### Screening formation energies of crystals that contain magnesium

Using PBEsol in Quantum ESPRESSO, candidates from 10 crystals that contain magnesium are calculated one after the other until one has a formation energy within 0.09 eV/atom of −0.69 eV/atom. Known mean nearest-neighbour distances of the candidates, taken from earlier calculations:

```
candidate         mean nearest-neighbour distance (Å)
MgMn4S6 (R-3)                                    2.37
MgFe2O4 (spinel)                                 1.99
MgGeAs2 (R-3m)                                   2.67
Mg3ZnO4 (Pm-3m)                                  2.11
MgZn2S3 (P3m1)                                   2.33
Mg2SiGeO6 (C2/m)                                 1.88
CaYMg4 (P-6m2)                                   3.17
MgHg4Te4Se (R3m)                                 2.76
Mg2GeSnO6 (R3)                                   1.96
Ba2MgN2 (I4/mmm)                                 2.26
```

Earlier results for crystals that contain magnesium show that those with a larger mean nearest-neighbour distance mostly have a higher formation energy. This guides the choice among the candidates.

For Mg2SiGeO6, the first candidate, the calculated formation energy is −2.41 eV/atom. Too low. Next is MgGeAs2, which has a larger mean nearest-neighbour distance (2.67 Å), giving −0.11 eV/atom. The two most recent results, joined by a straight line, point to a mean nearest-neighbour distance of roughly 2.47 Å. MgMn4S6, with 2.37 Å, is the nearest remaining candidate, and its calculation gave −0.73 eV/atom. That matches the target within tolerance, and the search ends with this crystal.